Finding the biaxial strain in the (0001) plane at which ZnCdSe2 (P6_3mc) has the desired density

Calculations with Stillinger-Weber, run in LAMMPS 22 Jul 2025, are used to find the biaxial strain in the (0001) plane that gives ZnCdSe2 (P6_3mc) a density of 5.78 g/cm³ within 0.02 g/cm³. Runs can be carried out at the following settings only: -3, -1.5, 0, +1.5 and +3 %.

The search begins at -1.5 %, with a result of 5.67 g/cm³.

The value obtained is too low. Physically, stretching a crystal usually lowers its density. The search accordingly proceeds to -3 %, with a result of 5.78 g/cm³.

Since this is within the tolerance, the search is closed, having taken two runs in total.